For Mg2Al3GaO8 (Cm), the strain along [010] under uniaxial stress giving a uniaxial stress of 1.6 GPa within 0.3 GPa is sought by calculation (MACE-MPA-0+D3(BJ), MACE 0.3.16). Only the following settings are open for runs: -2.4, -1.2, +1.2 and +2.4 %.

Starting at +2.4 %, the result is 3.0 GPa.

The value is too high. More stretching needs more tensile stress, so the search moves to +1.2 %, which gives 1.5 GPa.

The target was 1.6 GPa, and this result is within tolerance. Done.